We now ask which of 13 crystals that contain rhodium has a basal-plane phonon-limited resistivity at 300 K of 9.0 μΩ cm, within 0.8 μΩ cm. The basal-plane phonon-limited resistivity at 300 K is calculated with PBEsol in the unnamed code, one candidate at a time.

For reference, we list the Drude plasma energy of each candidate. These values come from earlier calculations.

| candidate | Drude plasma energy (eV) |
|---|---|
| Al3Ni2Rh (P-3m1) | 6.23 |
| LaGa3Rh (I4mm) | 4.90 |
| AlRh (NiAs type) | 6.63 |
| PtRhIr2 (I4/mmm) | 8.66 |
| PtRh (I4_1/amd) | 8.06 |
| PtRh3 (I4/mmm) | 8.96 |
| TaAlCoRh (P4mm) | 5.31 |
| Al3NiRhRu (P4mm) | 4.37 |
| RhRu (WC type) | 7.64 |
| NbPtRh2 (P4/mmm) | 4.86 |
| TaRhRu2 (P4/mmm) | 7.08 |
| LaRhSi3 (I4mm) | 4.12 |
| CuRh (P-3m1) | 6.19 |

The choice is guided by what earlier results show for crystals that contain rhodium. Within this group, a higher Drude plasma energy mostly comes with a lower basal-plane phonon-limited resistivity at 300 K.

1. Our starting candidate is LaGa3Rh. Its basal-plane phonon-limited resistivity at 300 K turns out to be 28.9 μΩ cm.
2. This is too high, so we turn to a crystal with a higher Drude plasma energy: PtRh3, whose Drude plasma energy is 8.96 eV. It gives 5.5 μΩ cm.
3. The last two results give a linear estimate. The target should lie at a Drude plasma energy of about 8.35 eV. Among those left, PtRh is closest at 8.06 eV. It yields 7.0 μΩ cm.
4. A linear estimate gives a Drude plasma energy of about 6.86 eV. Among the remaining candidates, TaRhRu2 comes closest at 7.08 eV. It gives 10.9 μΩ cm.
5. From a linear estimate based on the last two runs, the target should lie at a Drude plasma energy near 7.56 eV. The closest candidate left is RhRu, with 7.64 eV. Its result is 9.0 μΩ cm.

Since this falls within the tolerance, this crystal is the answer, found after five runs.